Finding the pressure at which NbAl3 (I4/mmm) reaches a target volume per atom

Calculations with PBE in VASP 6.6.1 are used to determine the pressure at which the volume per atom of NbAl3 (I4/mmm) equals 15.620 Å³, within a tolerance of 0.030 Å³. Calculations can be carried out only at the following settings: 0, 1.5, 3 and 6 GPa.

The run at 0 GPa serves as a starting point and gives 15.994 Å³. It is known that pressure lowers the volume per atom. With the present value too high, the search therefore continues with 1.5 GPa, and the result is 15.810 Å³. From the last two runs, a linear estimate gives about 3.0 GPa. The next run is made at 3 GPa, the setting closest to it, with the result 15.637 Å³. Since this is within the tolerance, the search is complete.